### Which of the crystals that contain iron has the wanted quasiparticle mass enhancement

Among 12 crystals that contain iron, one with a quasiparticle mass enhancement of 1.638 is wanted. Results within 0.060 count as a match. The quasiparticle mass enhancement comes from PBEsol+DMFT calculations in w2dynamics 1.1.5 on the bands of Quantum ESPRESSO 7.5, done for one candidate after another. Before these calculations, all structures were relaxed with PBEsol. DMFT describes the paramagnet at 600 K.

The next table shows one value per candidate. It is the maximum lasting d-shell moment, taken from earlier calculations.

| candidate | max. lasting moment of a d shell (μB) |
|---|---|
| FeNiAs (P-62m) | 1.36 |
| NbFe3 (Cu3Au type) | 0.77 |
| Fe6Si2B (P-62m) | 1.42 |
| V2AlFe3 (P4/mmm) | 0.70 |
| FeS (NiAs type) | 0.48 |
| AlGaFe3 (R-3m) | 1.21 |
| Fe3Co5 (I4/mmm) | 1.63 |
| FeCo (WC type) | 0.66 |
| TaFe3 (Cu3Au type) | 0.74 |
| FeIr7 (Fm-3m) | 1.34 |
| Fe6SiGeSn (P-6) | 1.83 |
| Fe2Ni2Ir5Si (P4/mmm) | 1.20 |

We use a trend to guide the search. For crystals that contain iron, earlier results link a larger maximum lasting d-shell moment to a larger quasiparticle mass enhancement in most cases.

1. For the first run, I chose Fe6Si2B. Its calculated quasiparticle mass enhancement is 3.139.
2. The value lies above the target. A crystal with a smaller maximum lasting d-shell moment is therefore next. This is FeCo, at 0.66 μB. The result is 1.743.
3. This is too high. The next choice is FeS, which has a smaller maximum lasting d-shell moment of 0.48 μB. Its result is 1.626.

This crystal meets the target. No further candidates need to be checked.